**Reaching a target surface energy in TiN (rock salt) through the thickness of a film with (001) faces**

The question is at which thickness of a film with (001) faces the surface energy of TiN (rock salt) reaches 1.552 J/m², within 0.007 J/m². I answered it with PBEsol calculations in GPAW 26.7.0. The set of possible settings is fixed: 4.2, 8.4, 12.6 and 16.8 Å.

A first calculation at 16.8 Å returns 1.454 J/m².

The opening run was at the limit of the settings and gave too low a value. All other settings are therefore on the same side, and 8.4 Å came next. It returned 1.556 J/m².

This is close enough to 1.552 J/m², and the search ends after two runs.